# Tuning the lattice parameter a of LaRu2 (cubic Laves) by share of Ru replaced by Al

At which share of Ru replaced by Al does the lattice parameter a of LaRu2 (cubic Laves) come to 8.15 Å, within 0.02 Å? We answer this with calculations using PBE in VASP. Calculations were possible only at 0, 25, 75 and 100 %.

Starting with 75 %, we get 7.95 Å. The value is below the target. With only one run we cannot tell which direction helps, so we try 0 % as well, which gives 7.71 Å.

The last change took us further from the target, so 100 %, on the other side, comes next. It gives 8.14 Å. This run, at 100 %, gives 8.14 Å and meets the target, so we stop after three runs.